Finding the pressure that gives CsPbBr3 (cubic perovskite) a chosen shortest interatomic distance

Here the shortest interatomic distance of CsPbBr3 (cubic perovskite) should come out at 3.05 Å, within 0.02 Å. The unknown is the pressure. We search for it with PBE runs in the unnamed code. Calculations can be run at -2, -1, 0, 1.8, 4.2, 9, 18, 30, 45 and 60 GPa, and at no other setting.

At 0 GPa, the starting point, the value is 3.00 Å. The current value is too low. It is known that pressure usually brings the atoms closer together. This points towards -1 GPa, which gives 3.06 Å. That lies within the tolerance. The search is complete after two runs. If the runs are interpolated, exactly 3.05 Å falls at about -0.83 GPa.